# Density of Hf5Al2C3 (R-3m) as a function of biaxial strain in the (0001) plane

The aim is to find the biaxial strain in the (0001) plane at which Hf5Al2C3 (R-3m) has a density of 10.635 g/cm³ within 0.030 g/cm³, using PBE calculations in VASP 6.6.1. Runs are available only at -3.6, -2.4, -1.2 and 0 %.

Run 1 at 0 %: 10.256 g/cm³. The current value is too low, and stretching a crystal usually lowers its density. This points to −2.4 % as the next setting. It gives 10.632 g/cm³. The value falls inside the tolerance, and the search ends here.